The question was at which strain along [11-20] under uniaxial stress the volume per atom of VMn3O8 (R-3m) would be 11.043 Å³, with a tolerance of 0.005 Å³. It was answered by runs with PBE+D3(BJ) in VASP. At no setting other than 0, +0.75, +1.5 and +2.25 % was a run possible.

The search began at 0 %, where the calculation gave 10.942 Å³. It was known that stretching a crystal usually gives it more volume. As the value was too low, +0.75 % was chosen next, and it gave 10.987 Å³. From the last two runs, a linear estimate placed the target at roughly +1.68 %. The nearest setting available was +1.5 %, which gave 11.013 Å³. A linear estimate from the last two runs gave about +2.37 %, and the calculation was therefore made at +2.25 %, the nearest setting, yielding 11.046 Å³. This was within the tolerance, and the search ended.